## Band gap of Ba3Nb2O8 (R-3m) as a function of strain along [1-100] under uniaxial stress

For Ba3Nb2O8 (R-3m), the question is which strain along [1-100] under uniaxial stress gives a band gap of 4.536 eV within 0.005 eV. Each run is a PBE calculation in GPAW 26.7.0. The entries for this crystal cover 0, +1.5, +3 and +4.5 % and no other settings.

First run: 0 %, giving 4.561 eV. A value above the target at the end of the range leaves only one direction open. The run with +3 % comes next and gives 4.505 eV. Drawing a straight line through the last two runs puts the target near +1.3 %. The closest available setting is +1.5 %, which gives 4.535 eV. This is within the tolerance of the target, and the search ends after three runs.